We look for a mean nearest-neighbour distance of 2.02 Å, to within 0.03 Å, among 12 crystals of three elements, calculating the candidates one by one with PBEsol in VASP 6.6.1.

The table below lists the known mean atomic mass of each candidate.

| candidate | structure | mean atomic mass (u) |
|---|---|---|
| HfSiO4 | P-4m2 | 45.10 |
| CoCu3Pt3 | Imm2 | 119.26 |
| Sc2Al3Ga | R-3m | 40.10 |
| CaIrO3 | Cmcm | 56.06 |
| Cr2CdO4 | spinel | 40.06 |
| ZnHg3Se4 | P-43m | 122.88 |
| ScTaC2 | R-3m | 62.48 |
| NbVO4 | Pmn2_1 | 34.64 |
| LaRuGe3 | I4mm | 91.57 |
| NaAlO2 | P6_3/mmc | 20.49 |
| Fe2Co3Pd | P3m1 | 65.82 |
| CaTiO3 | I4/mcm | 27.19 |

Within crystals of three elements, earlier results show the mean atomic masses and mean nearest-neighbour distances mostly rising together, with a higher mean atomic mass usually meaning a larger mean nearest-neighbour distance. This is what guides our choice.

Starting with Sc2Al3Ga, we get 2.79 Å. The value is too high. NaAlO2 has a lower mean atomic mass, namely 20.49 u, so it comes next, giving 1.98 Å. From the last two results, a straight line reaches the target at a mean atomic mass of about 21.46 u. We take CaTiO3 (27.19 u), the nearest remaining candidate, and get 2.04 Å. So this is the crystal in question, and no further candidates need to be checked.